Which of 14 films with (110) faces has an electron affinity of 1.8 eV, within 0.1 eV? We calculate the electron affinity one candidate at a time with HSE06@PBE in GPAW. Before these calculations, all structures were relaxed with a different method, PBE. Below is the band gap of each candidate, as obtained in earlier calculations.

| candidate | crystal structure | film | band gap (eV) |
|---|---|---|---|
| HfSnS4(110) | Imma | 7.8 Å | 1.7 |
| SnPbO2(110) | Imma | 5.9 Å | 1.9 |
| MgCdO2(110) | P4/mmm | 6.9 Å | 1.8 |
| BaSe(110) | rock salt | 4.7 Å | 3.2 |
| MgO(110) | rock salt | 9.0 Å | 3.6 |
| CsRbGeF6(110) | F-43m | 12.7 Å | 8.1 |
| CdSiAs2(110) | I-42d | 4.2 Å | 1.6 |
| Al2Ga2PN3(110) | Fmm2 | 4.8 Å | 1.8 |
| LiCl(110) | rock salt | 9.1 Å | 6.3 |
| SiS2(110) | I-42d | 14.0 Å | 3.6 |
| Li5H2I3(110) | – | 11 Å, H at the surface | 3.5 |
| Ga2InP3(110) | Cmc2_1 | 3.9 Å | 2.9 |
| RbKCl2(110) | P4/mmm | 9.8 Å | 6.0 |
| Al2O3(110) | C2/m | 5.7 Å | 5.7 |

For films with (110) faces, earlier results link a larger band gap to a smaller electron affinity in most cases. Candidates are picked with this in mind.

First, Al2O3(110): the result is 2.8 eV.

The result exceeds the target. We move to a larger band gap and take CsRbGeF6(110) (8.1 eV), which yields 1.9 eV.

This crystal falls within the tolerance and is therefore the match. The search took two runs.